The question is which of 10 films with (10-11) faces has an ionisation energy of 7.35 eV, within 0.10 eV. I calculate the ionisation energy for one candidate at a time with PBE in GPAW 26.7.0. I took the crystal structures from a previous relaxation with PBEsol. For each candidate the band gap is available from earlier calculations and is listed here.

| candidate | crystal structure | film | band gap (eV) |
|---|---|---|---|
| GaInO3(10-11) | R-3 | 8.6 Å | 1.30 |
| AlGaO3(10-11) | R-3 | 8.1 Å | 2.83 |
| TeSe2(10-11) | – | 10 Å, Se at the surface | 0.24 |
| TiZnO3(10-11) | R-3 | 8.4 Å | 2.79 |
| Ge(10-11) | P6_3/mmc | 7.7 Å, H-capped | 1.04 |
| Ga2O3(10-11) | R-3c | 8.3 Å | 2.03 |
| BaGe3(10-11) | P6_3/mmc | 3.8 Å | 0.54 |
| TeS2(10-11) | – | 10 Å, S at the surface | 0.35 |
| TiO2(10-11) | P6_222 | 3.9 Å | 2.60 |
| SiSn(10-11) | R-3m | 7.1 Å, H-capped | 0.21 |

Among films with (10-11) faces, a larger band gap has mostly gone with a higher ionisation energy in earlier results. I let this guide my choice.

My first calculation is for TeS2(10-11). It gives 5.38 eV. The last value is too low. I continue with GaInO3(10-11), whose band gap of 1.30 eV is larger, and get 6.44 eV. Drawing a straight line through the last two results gives a band gap of about 2.12 eV for the target. Of those left, Ga2O3(10-11) is closest, at 2.03 eV. The result is 7.35 eV. That matches the target of 7.35 eV within the tolerance, and I stop after three runs.